The question is which share of As replaced by P gives Al5GaAs6 (Pmm2) a formation energy of -0.427 eV/atom, within 0.007 eV/atom. It is answered by calculations with PET-OMAD-S, carried out in UPET 0.3.1. Calculations are available only at the following settings: 0, 16.7, 66.7, 83.3 and 100 %.

A first calculation at 100 % gives -0.540 eV/atom. With the first value too low at an end of the available range, all remaining settings lie on one side of it. Next comes 66.7 %, at which the result is -0.493 eV/atom.

A straight line through the last two runs reaches the target at about 20 %. The nearest available setting is 16.7 %, which gives -0.430 eV/atom. This value is acceptable, being within the tolerance, and the search concludes with three runs in all.